We want to know at which biaxial strain in its plane the minimum direct gap of MgPbO2 (single layer) comes to 2.934 eV, allowing a deviation of 0.020 eV. Calculations with HSE06@PBE in GPAW 26.7.0 give the answer. Note the two steps: the structures were relaxed with PBEsol, and the properties were calculated afterwards with a different method. The runs can only be made at the following settings: 0, +1, +2 and +4 %.

As a starting point, we take 0 %. The result is 3.155 eV. The first run was made at an extreme setting, and the result was above the target. This leaves settings on one side only. We therefore try +1 % next and obtain 3.043 eV.

Following a straight line through the last two points, the target should lie near +2.0 %. So the next run is at +2 %, the closest setting, and gives 2.933 eV. This is within the tolerance, so the search ends after three runs.